Sought: a crystal among 9 crystals of space group P4/nmm that contain arsenic whose minimum direct gap is 1.79 eV, within 0.03 eV. The minimum direct gap is obtained with HSE06 in VASP, for one candidate at a time. Relaxation of the crystal structures had been carried out with PBEsol in advance.

The mean atomic mass of each candidate is already known and is listed below.

\begin{tabular}{lr}
\hline
candidate & mean atomic mass (u) \\
\hline
BaZnAsF & 74.16 \\
NaMgAs & 40.74 \\
NaZnAs & 54.43 \\
CaMnAsF & 47.23 \\
BaCdAsF & 85.92 \\
BaMnAsF & 71.55 \\
KMgAs & 46.11 \\
NaMnAs & 50.95 \\
LiBeAs & 30.29 \\
\hline
\end{tabular}

For crystals of space group P4/nmm that contain arsenic, earlier results indicate that the minimum direct gap mostly falls as the mean atomic mass rises. Candidates were therefore chosen on this basis.

For the first candidate, BaZnAsF, a value of 1.07 eV is found.

A crystal with a lower mean atomic mass is required, as the last value is too low. LiBeAs, whose mean atomic mass is 30.29 u, yields 1.97 eV.

A straight line through the last two results puts the target at a mean atomic mass of about 39.06 u. Of the remaining candidates, NaMgAs comes closest with 40.74 u, and it gives 1.78 eV.

The target 1.79 eV is thereby met, so this crystal was taken as the one looked for.